Which of 11 crystals that contain gallium has a band gap of 1.92 eV, within 0.07 eV? The band gap is calculated with PBEsol in Quantum ESPRESSO, one candidate at a time.

Earlier calculations give the volume per atom of each candidate, listed in the table below.

```json
[
  {"candidate": "Ga5InN6 (R3)", "volume per atom (Å³)": 12.003},
  {"candidate": "GaNi3Ag3Bi (Pmm2)", "volume per atom (Å³)": 15.992},
  {"candidate": "TaGaPt (half-Heusler)", "volume per atom (Å³)": 17.939},
  {"candidate": "Al2Ga3Bi3O12 (R3)", "volume per atom (Å³)": 12.393},
  {"candidate": "La2ScGaO6 (P4/mmm)", "volume per atom (Å³)": 12.308},
  {"candidate": "GaB2PN2 (I-4m2)", "volume per atom (Å³)": 9.546},
  {"candidate": "GaAgSe2 (I-42d)", "volume per atom (Å³)": 24.287},
  {"candidate": "GaCu2BS4 (I-4)", "volume per atom (Å³)": 15.898},
  {"candidate": "Zn2Ga2O5 (P6_3/mmc)", "volume per atom (Å³)": 10.930},
  {"candidate": "Al2GaSb3 (I-4m2)", "volume per atom (Å³)": 28.923},
  {"candidate": "AlGaIn2As4 (P-42m)", "volume per atom (Å³)": 25.334}
]
```

In earlier results for crystals that contain gallium, crystals with a larger volume per atom mostly show a smaller band gap. That is the rule used here to select candidates. The search begins with AlGaIn2As4, whose band gap is 0.23 eV. That is too low, so the next candidate should have a smaller volume per atom: Al2Ga3Bi3O12, with 12.393 Å³. It gives 1.95 eV. The search among the candidates therefore ends with this crystal, whose result lies within the tolerance.